At which share of N replaced by C does the density of TaNbVN3 (P-6) come to 9.09 g/cm³, within 0.03 g/cm³? This is answered with calculations in UPET, using PET-OMat-S. The available settings are limited to 0, 33.3, 66.7, 83.3 and 100 %.

The first setting tried is 100 %. The calculation gives 8.75 g/cm³. The first run was made at a setting at one end of the range, and its value was too low, so only settings on one side remain. The next run therefore uses 83.3 %, which gives 8.84 g/cm³.

A straight line through the two latest runs suggests about 37 %. The run is made at 33.3 %, the closest available setting. It gives 9.11 g/cm³. This value is close enough to 9.09 g/cm³. The search ends after three runs.